This section determines the biaxial strain in its plane that gives SnSeS (single layer) a film height of 2.934 Å, within 0.006 Å, from PBEsol calculations in GPAW. The available settings are limited to 0, +1.2, +2.4 and +4.8 %.

The first run, at 0 %, gives 3.061 Å. Since the first run starts from the edge of the range and gives too high a value, the search can only move one way. The run with +1.2 % follows and gives 3.029 Å. A linear estimate from the last two runs places the target near +4.8 %. We run the closest available setting, +4.8 %, and obtain 2.932 Å. This value is within the tolerance, which ends the search.